**Finding the thickness of a film with (010) faces that gives TaNbB2 (Amm2) a wanted density of states near the Fermi level**

The task: find the thickness of a film with (010) faces at which TaNbB2 (Amm2) has a density of states near the Fermi level of 0.73 states/eV per atom, to within 0.01 states/eV per atom. Each run is a PBEsol calculation in VASP 6.6.1. Keep in mind that runs can be done at 4.9, 6.5, 8.2 and 9.8 Å and nowhere in between.

Start with 8.2 Å: the result is 0.59 states/eV per atom. We are too low, and a single run says nothing about the direction. So we also run at 6.5 Å, which gives 0.66 states/eV per atom.

The result moved toward the target but did not reach it. Going further, to 4.9 Å, gives 0.73 states/eV per atom. So the answer is 4.9 Å, where the result is 0.73 states/eV per atom. That took three runs.